**Searching crystals with the half-Heusler structure that contain antimony for a wanted elastic constant C44**

I am looking for a crystal among 8 crystals with the half-Heusler structure that contain antimony whose elastic constant C44 is 86 GPa, within 1 GPa. Each candidate is calculated in turn with LDA in GPAW. Below, the candidates are listed with their mean nearest-neighbour distance, taken from earlier calculations.

| candidate | mean nearest-neighbour distance (Å) |
|---|---|
| LuPdSb | 2.757 |
| ScPtSb | 2.708 |
| ScPdSb | 2.697 |
| TiRhSb | 2.608 |
| ScNiSb | 2.581 |
| TaFeSb | 2.526 |
| YPtSb | 2.802 |
| TiIrSb | 2.622 |

For crystals with the half-Heusler structure that contain antimony, earlier results suggest that a larger mean nearest-neighbour distance mostly goes with a lower elastic constant C44, and the choice of candidates follows this.

Starting with ScPdSb, the elastic constant C44 is 64 GPa.

The value falls short, so I move to TaFeSb, where the mean nearest-neighbour distance is smaller (2.526 Å). It gives 86 GPa.

This is the crystal that was looked for, so the search ends here.